Searching crystals that contain nitrogen for a wanted band gap

This search covers 12 crystals that contain nitrogen. The goal is a band gap of 2.38 eV, within 0.10 eV. Candidates are calculated one at a time with optB88-vdW in VASP 6.6.1. The crystal structures were relaxed beforehand with LDA.

The mean atomic mass is already known for each candidate. The table lists it.

| candidate | mean atomic mass (u) |
|---|---|
| NbN (WC type) | 53.46 |
| Ga2SbN3 (P3m1) | 50.54 |
| Sc2InN3 (P3m1) | 41.13 |
| HfTiTaN3 (P-3m1) | 74.89 |
| Hf2GeN4 (P2_1/m) | 69.38 |
| MoN (P6_3mc) | 54.98 |
| AlGa2N3 (P3m1) | 34.74 |
| Ga2InN3 (P3m1) | 49.38 |
| HfTiTaN3 (P3m1) | 74.89 |
| Si2GeN4 (P2_1/m) | 26.40 |
| ScGa2N3 (P3m1) | 37.74 |
| GeSn2N4 (P2_1/m) | 52.30 |

The choice is guided by earlier results for crystals that contain nitrogen. In those, the mean atomic mass and the band gap mostly move in opposite directions. A higher mean atomic mass therefore points to a smaller band gap.

The first candidate is HfTiTaN3 (P3m1). Its band gap comes out as 0.00 eV. This is too low. So we pick a crystal with a lower mean atomic mass: Ga2InN3, with 49.38 u. It gives 0.43 eV. Too low. We move to a lower mean atomic mass and choose Si2GeN4 (26.40 u). The result is 3.79 eV. A linear estimate from the last two results points to a mean atomic mass near 36.04 u. The closest remaining candidate is AlGa2N3 (34.74 u). The result is 2.60 eV. Draw a straight line through the last two points. It meets the target at a mean atomic mass of about 36.28 u. We take ScGa2N3, with 37.74 u, which gives 2.40 eV. The result is close enough to the target. This crystal is the answer.